The surface energy of films with (11-20) faces and the search for a wanted value

This section searches 13 films with (11-20) faces for one with a surface energy of 2.5 J/m², to within 0.1 J/m². Candidates are calculated one at a time with PET-MAD-S 1.6 in UPET. Earlier calculations give the mean nearest-neighbour distance for each candidate, as shown in the following table.

```
candidate           crystal structure    film  mean nearest-neighbour distance (Å)
SrAlGe(11-20)                   P-6m2  10.8 Å                               2.7816
Zr3NbC4(11-20)                   R-3m   4.9 Å                               2.2392
Cr2CO(11-20)                    P-6m2   5.4 Å                               1.9156
Ga2In2SbAs3(11-20)                R3m   8.5 Å                               2.5323
LaCoO3(11-20)                    R-3c   5.4 Å                               1.9558
ScCu2N2Cl(11-20)                P-6m2   9.5 Å                               2.0295
TaC(11-20)                    WC type  10.6 Å                               2.1753
NbVN2(11-20)                    P-6m2   4.3 Å                               2.0010
CaMg2Bi2(11-20)                 P-3m1   9.5 Å                               2.9554
SnPbTeSe(11-20)                   R3m   8.7 Å                               2.8583
MoSi3C4(11-20)                   P3m1   4.6 Å                               1.8291
In2TeSe(11-20)                   R-3m   8.5 Å                               2.8750
GaAlN2(11-20)                     R3m   6.3 Å                               1.8367
```

Earlier results for films with (11-20) faces indicate that a larger mean nearest-neighbour distance mostly goes together with a lower surface energy. The choice of candidates was based on this.

The first calculation is made for In2TeSe(11-20) and gives 0.3 J/m². The value falls short of the target, and the search therefore moves to a smaller mean nearest-neighbour distance. For ScCu2N2Cl(11-20), with a mean nearest-neighbour distance of 2.0295 Å, the result is 0.7 J/m². Since the result lies below the target, the next candidate should have a smaller mean nearest-neighbour distance. This is MoSi3C4(11-20), with 1.8291 Å, and its calculation gives 2.5 J/m². The result agrees with the target of 2.5 J/m² within the tolerance, and the search among the crystals ends here.